The pressure at which Hg2TeO3 (Pma2) reaches a target lattice parameter b

This section looks at the lattice parameter b of Hg2TeO3 (Pma2). We look for the pressure where it equals 5.8913 Å, within 0.0060 Å. All runs use PBE+D3(BJ) in VASP. Only the following settings are possible for the runs: 0, 0.5, 1, 1.5 and 2 GPa.

The first result, at 0.5 GPa, is 5.8544 Å.
The value so far is too low. We know that pressure usually shortens the lattice parameters. So the next run used 0 GPa. It gave 5.8928 Å.
This is within the tolerance of the target, so the search ends.
If we interpolate between the runs, the value would be exactly 5.8913 Å at about 0.020 GPa.